Searching aluminium vacancies for a chosen defect formation energy

We have 17 aluminium vacancies and want one with a defect formation energy of 4.9 eV, within 0.3 eV. The defect formation energy is calculated for one candidate at a time, with PBEsol using VASP. Each candidate's outward shift of the neighbours has been calculated before, and the values are summarised below.

| candidate | crystal structure | defect | mean outward shift of neighbours (Å) |
|---|---|---|---|
| TiAl2 | I4_1/amd | Al vacancy (next to 6 Al and 6 Ti), cell of 23 atoms | -0.027 |
| AlIn3As2P2 | Pm | Al vacancy, cell of 31 atoms | -0.188 |
| Al8Cu2PtRu | C222 | Al vacancy (next to 11 Al, 2 Cu and 2 Pt), cell of 35 atoms | -0.017 |
| Al3GaP4 | Amm2 | Al vacancy (site 2 of 2), cell of 31 atoms | -0.118 |
| Al2Ga6AsP7 | P3m1 | Al vacancy (next to 4 P), cell of 47 atoms | -0.222 |
| ScAlN2 | P3m1 | Al vacancy, cell of 35 atoms | 0.309 |
| AlAs | I-4m2 | Al vacancy, −1% biaxial strain in the (001) plane, cell of 31 atoms | -0.247 |
| Al2GaInN4 | Pm | Al vacancy (site 2 of 2), cell of 31 atoms | 0.285 |
| AlGa2SbAs2 | Imm2 | Al vacancy, cell of 29 atoms | -0.350 |
| Al7GaAs8 | C2/m | Al vacancy (site 4 of 4), cell of 31 atoms | 0.026 |
| Mg2Al3InO8 | R-3m | Al vacancy, cell of 27 atoms | 0.208 |
| ZrHfAl4C5 | R3m | Al vacancy (site 1 of 4), cell of 32 atoms | 0.130 |
| La3Al3N2O6 | Cm | Al vacancy (3-fold site), cell of 27 atoms | 0.106 |
| Al4InSb5 | R3m | Al vacancy (site 4 of 4), cell of 29 atoms | -0.504 |
| Al4CoRu | R-3m | Al vacancy (10-fold site), cell of 23 atoms | -0.093 |
| ScAl2BiO6 | R3 | Al vacancy (site 2 of 2), cell of 39 atoms | 0.155 |
| AlCuO2 | P6_3/mmc | Al vacancy, cell of 31 atoms | 0.134 |

The choice is guided by earlier results for aluminium vacancies. In these, a larger outward shift of the neighbours mostly comes with a higher defect formation energy. Our first choice is the Al vacancy in ScAl2BiO6, and its defect formation energy turns out to be 9.8 eV. This is too high, so a crystal with a smaller outward shift of the neighbours comes next: the Al vacancy in AlIn3As2P2, with -0.188 Å. It gives 4.4 eV. A linear estimate from the two most recent results suggests an outward shift of the neighbours of roughly -0.156 Å. The closest candidate left is the Al vacancy in Al3GaP4, at -0.118 Å, which yields 5.0 eV. This matches the target within the tolerance, so this crystal is the one we were looking for.